We have 11 crystals that contain indium, and we want to find one with a shear modulus of 19 GPa, within 1 GPa. The shear modulus is calculated with PET-MAD-S 1.6 in UPET, one candidate at a time. For each candidate, the formation energy is already known from earlier calculations. The table that follows lists them.

| candidate | structure | formation energy (eV/atom) |
|---|---|---|
| GaIn5P6 | Cm | -0.3877 |
| GaIn2Sb3 | Imm2 | -0.2274 |
| AlGaIn2P4 | Cm | -0.4818 |
| AlIn5As4P2 | Pm | -0.4086 |
| ScInN2 | P-3m1 | -1.0814 |
| ScInN2 | I-42d | -0.9849 |
| In4Sb2AsP | P222_1 | -0.2693 |
| In6SbAs3P2 | P3m1 | -0.3238 |
| Ga3In2AuSb6 | P3m1 | -0.1393 |
| AlInSbP | Pm | -0.3125 |
| Nb6AlIn | Pm-3 | -0.1395 |

Let us use what is already known about crystals that contain indium. For these crystals, earlier results show that a higher formation energy mostly comes with a lower shear modulus, and this helps us decide which candidate to try.

The first candidate is In6SbAs3P2. Its shear modulus comes out as 26 GPa. To bring the value down, a crystal with a higher formation energy is needed. GaIn2Sb3, with a formation energy of -0.2274 eV/atom, gives 23 GPa. Since the value exceeds the target, the next candidate should have a higher formation energy. The calculation for Nb6AlIn, whose formation energy is -0.1395 eV/atom, gives 45 GPa. Against our expectation, Nb6AlIn lands further from the target. This reminds us that the formation energy is not the whole story. We carry on with the search. Since the value exceeds the target, the next candidate should have a higher formation energy. The calculation for Ga3In2AuSb6, whose formation energy is -0.1393 eV/atom, gives 19 GPa. This matches the target of 19 GPa, so this crystal is the one we were looking for. The search took four runs.